Among 11 crystals of space group P4/mmm, which reaches a Young's modulus of 297.7 GPa to within 9.0 GPa? UPET calculations with PET-OMat-S, one candidate at a time, will tell.

Table: mean nearest-neighbour distance of each candidate, from earlier calculations.

\begin{tabular}{lr}
\hline
candidate & mean nearest-neighbour distance (Å) \\
\hline
HfNbN2 & 2.24 \\
LaAl2BiO6 & 2.05 \\
Mg6Zn2CN & 2.34 \\
La2AlFeO6 & 2.06 \\
Ba2NbAlSe6 & 2.74 \\
NbIn2Ni9 & 2.59 \\
Ba2NbAlO6 & 2.16 \\
Al6AuSn & 2.87 \\
La2AlBO6 & 1.93 \\
MnFeNi5Pd & 2.50 \\
Sr2ScVO6 & 2.10 \\
\hline
\end{tabular}

In earlier results for crystals of space group P4/mmm, mean nearest-neighbour distances and Young's moduli mostly move in opposite directions: a larger mean nearest-neighbour distance, a lower Young's modulus. The selection follows this trend. The calculation for MnFeNi5Pd, the first candidate, yields 209.9 GPa. Too low, so next comes a crystal with a smaller mean nearest-neighbour distance: HfNbN2, at 2.24 Å. It gives 291.9 GPa. It meets the target 297.7 GPa, and the search ends with this crystal.